**Setting the lattice parameter c of CuCSN (R3m) through the share of S replaced by Se**

Calculations with r2SCAN in the unnamed plane-wave code are used to find at which share of S replaced by Se the lattice parameter c of CuCSN (R3m) comes to 16.48 Å, within 0.02 Å. The available settings are 0, 25, 50, 75 and 100 %. No other settings can be run.

At 0 %, the first run gives 16.38 Å. The starting setting was at the edge of the range, and its value is too low. So the search can only move one way. Next is 25 %, with a result of 16.47 Å. The result meets the target of 16.48 Å within the tolerance. The search ends after two runs.